## Finding the share of N replaced by As that gives AlN (wurtzite) a chosen lattice parameter c

For AlN (wurtzite) I look for the share of N replaced by As at which the lattice parameter c comes to 6.531 Å, within 0.080 Å, using LDA calculations in GPAW 26.7.0. I can only run the calculation at 0, 16.7, 66.7, 83.3 and 100 %, so I will restrict the search to these settings.

My first calculation is at 16.7 %. It gives 5.169 Å. So far the result is too low, but one point alone does not show the direction. At 66.7 % I obtain 5.904 Å.

That moved in the right direction, though not far enough. The next run is at 83.3 %, further on, and gives 6.241 Å. Drawing a straight line through the last two results, I expect the target near 98 %. I take the closest available setting, 100 %, and get 6.538 Å. That is within the tolerance, so I stop here.